I look among 13 crystals with the zinc-blende structure for one with a Debye temperature of 65.3 K, within 10.0 K. Each candidate is calculated separately with PBEsol in VASP 6.6.1. The mean atomic mass of each candidate is already known and listed below.

| candidate | mean atomic mass (u) |
|---|---|
| CoN | 36.47 |
| MnSe | 66.95 |
| LiBr | 43.42 |
| CdSe | 95.69 |
| ZnO | 40.69 |
| BAs | 42.87 |
| HgSe | 139.78 |
| ZnS | 48.72 |
| NiS | 45.38 |
| ScN | 29.48 |
| YSb | 105.33 |
| InP | 72.90 |
| MnTe | 91.27 |

For crystals with the zinc-blende structure, a higher mean atomic mass has mostly gone with a lower Debye temperature in earlier results, and this guides my choice.

I begin the search with MnSe and obtain 187.0 K.

I need a lower value, so I go to a crystal with a higher mean atomic mass. For CdSe, with 95.69 u, I get 181.8 K.

Since the value is too high, I move to YSb, whose mean atomic mass is higher at 105.33 u. The result is 71.0 K.

With this result I have found the crystal I was looking for.